To find the strain along [001] under uniaxial stress at which ZrZnNi4 (F-43m) has a volume per atom of 12.970 Å³, within 0.004 Å³, a series of SevenNet-0 calculations was run in SevenNet. Runs can be performed at -1.6, -0.8, 0, +0.8 and +1.6 %, and at no settings in between.

The search begins at 0 %, with a result of 12.988 Å³. At this point the result is too high. It is known that stretching a crystal usually gives it more volume. This points the search toward −1.6 %, where the value is 12.950 Å³. A straight line through the last two runs reaches the target at about −0.76 %. The nearest available setting is −0.8 %, which gives 12.969 Å³. This meets the target of 12.970 Å³ within the tolerance, so the search stops after three runs.